## Search among crystals of space group Pm for a target Young's modulus

Calculations with SevenNet-l3i5+D3(BJ) in SevenNet are made for one candidate at a time to find which of 8 crystals of space group Pm has a Young's modulus of 141 GPa to within 2 GPa.

Earlier calculations give the following values of mean nearest-neighbour distance for the candidates.

| candidate | mean nearest-neighbour distance (Å) |
|---|---|
| WMo3Te2SeS5 | 2.465 |
| SiGeSnN4 | 1.820 |
| In4Se3S | 2.610 |
| ZnSn5O6 | 2.154 |
| MgZn2CdO4 | 2.006 |
| ScTaS6 | 2.294 |
| GaIn3Se3S | 2.534 |
| Hf2PS2Cl | 2.522 |

The choice of candidates follows a trend seen earlier for crystals of space group Pm. Where the mean nearest-neighbour distance is larger, the Young's modulus is mostly lower.

The search begins with GaIn3Se3S, for which the result is 32 GPa. Below target. The next candidate, SiGeSnN4, has a smaller mean nearest-neighbour distance of 1.820 Å and returns 140 GPa. That matches the target of 141 GPa, so this crystal is the one sought. The search is complete after two runs.